Selecting among crystals of space group P-6m2 by their longitudinal speed of sound

Which of 10 crystals of space group P-6m2 has a longitudinal speed of sound of 4.0 km/s, within 0.2 km/s? The longitudinal speed of sound was calculated for one candidate at a time with PBEsol in the unnamed plane-wave code. The following table gives the previously known mean atomic mass for every candidate.

```
candidate  mean atomic mass (u)
ZrHfNb2N4                 63.94
InNi6Sn                   73.21
NbRuMoC                   75.48
Ta3VN4                    81.23
In2Ni3Pd                  85.36
CrMo3N4                   49.48
In2Ni3Sn                  87.40
Zn3Pt                     97.81
TaV2N3                    54.14
LuGaIn2O6                 57.03
```

Among crystals of space group P-6m2, a higher mean atomic mass has in earlier results mostly gone together with a lower longitudinal speed of sound, and the search makes use of this.

1. The first candidate is In2Ni3Sn, whose longitudinal speed of sound comes out as 4.8 km/s.
2. As the result exceeds the target, the search moves to a higher mean atomic mass. The next candidate, Zn3Pt (97.81 u), yields 4.1 km/s.

Since the value is within the tolerance, this crystal is identified as the one sought, and no further candidates need to be examined.